# MoTe2 (P6_3/mmc): determination of the biaxial strain in the (0001) plane that yields a target mean nearest-neighbour distance

For MoTe2 (P6_3/mmc), the biaxial strain in the (0001) plane is varied until the mean nearest-neighbour distance comes within 0.0010 Å of 2.7085 Å, with each setting calculated in CP2K at the LDA level. The available settings are limited to -2, -1, 0, +1 and +2 %, and no runs are possible at other values.

The initial setting is +2 %, for which the calculation gives 2.7222 Å. The value obtained so far is too high. Since stretching a crystal usually moves its atoms apart, the next run is made with 0 %, which gives 2.7085 Å. This is within the tolerance around the target of 2.7085 Å, and the search is ended after two runs.